Strain along [100] under uniaxial stress as a means of setting the minimum direct gap of Cd3Te2Se (I-4m2)

The aim is to find, by calculation with r2SCAN in VASP 6.6.1, the strain along [100] under uniaxial stress for which the minimum direct gap of Cd3Te2Se (I-4m2) equals 1.02 eV within 0.01 eV. Before these calculations, all structures were relaxed with PBEsol. Calculations are available at -3.6, -2.4, -1.2 and 0 % and at no other settings.

Starting at -2.4 % gives a value of 0.96 eV. This is too low. Since a single run does not show in which direction to move, a second run is made at 0 %. It gives 1.06 eV. According to a straight line through the two most recent results, the target lies at about -1.0 %. Since the nearest setting available is -1.2 %, the next run is made there and gives 1.02 eV. The target of 1.02 eV is thereby met within the tolerance, after three runs in all.